The question is at which biaxial strain in the (110) plane the strain normal to the plane of NbAs (I4_1md) reaches 0.45 %, within 0.09 %. Calculations with r2SCAN in VASP 6.6.1 answer it. The set of accessible settings is limited to -2, -1, +1 and +2 %.

The first setting is +2 %. It yields -0.81 %.

The current value is too low. It is known that a crystal that is stretched in a plane usually gets thinner across it. The next setting is chosen on that basis. The run uses +1 %. It gives -0.40 %.

By a straight line through the last two points, the target lies near -1.1 %. -1 % is the nearest setting available. It yields 0.41 %.

The condition is fulfilled. No further runs are needed.